### Setting the mean nearest-neighbour distance of Ca4Mg7Zn (Amm2) by biaxial strain in the (001) plane

The target is a mean nearest-neighbour distance of 3.0895 Å for Ca4Mg7Zn (Amm2), within 0.0010 Å. To find the biaxial strain in the (001) plane that gives it, runs with LDA in SIESTA were made. Only the following settings are available for the runs: -1, 0, +1 and +2 %.

The first run, at 0 %, gives 3.0778 Å. Because stretching a crystal usually moves its atoms apart, a value that is too low calls for a move toward +1 %. The run there gives 3.0868 Å.

At +2 %, beyond the last setting in the same direction, the result is 3.0900 Å. Since the result falls within the tolerance of the target, the search ends.